Selecting a crystal by formation energy from a set of crystals of space group C222_1

We want to find, among 12 crystals of space group C222_1, a crystal with a formation energy of −0.53 eV/atom, allowing 0.10 eV/atom either way. The formation energy is calculated one candidate after another with PBEsol in VASP 6.6.1.

We start from what earlier calculations have already established, namely the volume per atom of each candidate, given in the table that follows.

| candidate | volume per atom (Å³) |
|---|---|
| SiO2 | 15.4 |
| ScGaSb2 | 22.8 |
| Al3SbAs2 | 24.9 |
| Na2ZnSiO4 | 12.8 |
| Na2ZnPbO4 | 15.7 |
| MgZnCdS3 | 22.1 |
| CsLaSi4 | 23.8 |
| Na2ZnGeO4 | 13.5 |
| La3TaO7 | 14.9 |
| Na2ZnSnO4 | 15.0 |
| Ba2Si3Ge | 25.5 |
| Ba2SiGe3 | 26.7 |

The search is guided by a trend seen in earlier results for crystals of space group C222_1. In these, the ones with a larger volume per atom mostly have a higher formation energy as well.

The search opens with Na2ZnPbO4, whose formation energy is −1.31 eV/atom. This is too low, so we turn to a crystal with a larger volume per atom: MgZnCdS3, whose volume per atom is 22.1 Å³. It gives −0.94 eV/atom. That falls short, so we pick a candidate with a larger volume per atom, namely CsLaSi4 (23.8 Å³), which yields −0.17 eV/atom. A straight line through the last two results puts the target at a volume per atom of about 23.0 Å³. Of the candidates left, ScGaSb2 comes nearest with 22.8 Å³, and it gives −0.49 eV/atom. We have therefore found the crystal we were looking for, after four runs in total.